A crystal with a chosen density, picked from crystals of three elements

This entry searches 15 crystals of three elements for one with a density of 7.0 g/cm³, within 0.2 g/cm³. Candidates are calculated one by one with PET-MAD-S 1.6 in UPET.

For every candidate, the mean atomic mass is already known. It is listed below.

```
candidate         mean atomic mass (u)
KAlTe2 (I4/mcm)                     80
LiInC12 (P6/mmm)                    19
InCo2Sb (P2_1)                      89
LaLuO3 (Pnma)                       72
Na3CuI4 (P-43m)                     80
Al2AsP (Ima2)                       40
InAu2Sb3 (Imm2)                    146
Pd2SiGe (Pmn2_1)                    78
TlPbI3 (Cmcm)                      158
CdAg4Sb2 (R-3m)                    112
InAgSe2 (I-42d)                     95
Ni2NCl (P-4m2)                      42
Pb2BrN (R-3m)                      127
Nb4MoN5 (Immm)                      54
Li5TaO5 (C2/m)                      27
```

Earlier results for crystals of three elements show that a higher mean atomic mass mostly goes with a higher density. This guides the choice.

Starting with LiInC12 gives a density of 2.8 g/cm³. The result is below the target. InCo2Sb has a higher mean atomic mass (89 u) and is tried next. It gives 9.6 g/cm³. A straight line through the last two points meets the target near a mean atomic mass of 62 u. Among those left, Nb4MoN5 is nearest with 54 u. Its result is 8.3 g/cm³. By a straight line through the two latest results, the target lies near a mean atomic mass of 19 u. Li5TaO5 is closest among the rest, at 27 u, and gives 4.6 g/cm³. The last two results, joined by a straight line, point to a mean atomic mass of about 45 u. Ni2NCl, at 42 u, is the closest left. It gives 5.4 g/cm³. The search ended without a match after five runs. The results so far and the search rule place the wanted mean atomic mass between 42 u and 54 u. None of the untried candidates falls in that range. The closest result was that of Nb4MoN5, with 8.3 g/cm³.